### Crystals of two elements with a prescribed minimum optical phonon frequency

Calculations with revPBE in VASP 6.6.1, one candidate at a time, are to find which of 15 crystals of two elements has a minimum optical phonon frequency of 241 cm⁻¹ within 8 cm⁻¹.

The table below lists the volume per atom of every candidate, taken from earlier calculations.

```
candidate        volume per atom (Å³)
AlN (wurtzite)                 10.762
SiGe7 (Amm2)                   24.075
AlB2 (P6/mmm)                   8.689
SiGe (P-3m1)                   22.449
AlRh (WC type)                 14.531
AlAg (WC type)                 17.258
NbGe2 (I4/mmm)                 16.760
CuCl (wurtzite)                20.919
WSi2 (P6_222)                  13.679
Si3Ge (P3m1)                   21.514
Cu2O (Pn-3m)                   13.704
Pt2Si (I4/mmm)                 15.966
SiC (wurtzite)                 10.595
Si2Ge (P3m1)                   21.835
Si7Ge (P-4m2)                  21.100
```

Among crystals of two elements, a larger volume per atom has mostly come with a lower minimum optical phonon frequency in earlier results, which guides the selection.

The first candidate is Si3Ge, with a minimum optical phonon frequency of 89 cm⁻¹. This result is too low, so a crystal with a smaller volume per atom is taken next: AlN, with a volume per atom of 10.762 Å³. It gives 237 cm⁻¹. This is the crystal in question, and no further candidates need be examined.